## The density of HfN (rock salt) as a function of biaxial strain in the (111) plane

The aim was to find the biaxial strain in the (111) plane at which the density of HfN (rock salt) came to 13.616 g/cm³, within 0.030 g/cm³. The runs used PBEsol in GPAW. Only a fixed set of settings was available for the simulations: 0, +1.2, +2.4 and +3.6 %.

The initial run was made at 0 % and gave 13.966 g/cm³. The value so far was too high. Since stretching a crystal usually lowers its density, the next run used +2.4 %, which gave 13.613 g/cm³.

This result fell within the tolerance, so no further runs were needed. In all, the search took two runs. The runs, interpolated, placed exactly 13.616 g/cm³ near +2.38 %.